### Finding the pressure that gives ScBP2 (P-3m1) the wanted volume per atom

We look for the pressure at which ScBP2 (P-3m1) has a volume per atom of 14.23 Å³, within 0.05 Å³, and run r2SCAN calculations in the unnamed plane-wave code to find it. Only 0, 2.5, 5 and 7.5 GPa are available as settings for the runs.

We start at 0 GPa and get 15.13 Å³. So far the result is too high. We know that pressure lowers the volume per atom, so the next run uses 2.5 GPa and gives 14.80 Å³.

A straight line through the last two points meets the target at roughly 6.8 GPa. At 7.5 GPa, the nearest setting, we get 14.23 Å³. That is within the tolerance, so no further runs are needed.

The table below lists every run described above, in the order we made them.

```json
[
  {"pressure (GPa)": 0, "volume per atom (Å³)": 15.13},
  {"pressure (GPa)": 2.5, "volume per atom (Å³)": 14.80},
  {"pressure (GPa)": 7.5, "volume per atom (Å³)": 14.23}
]
```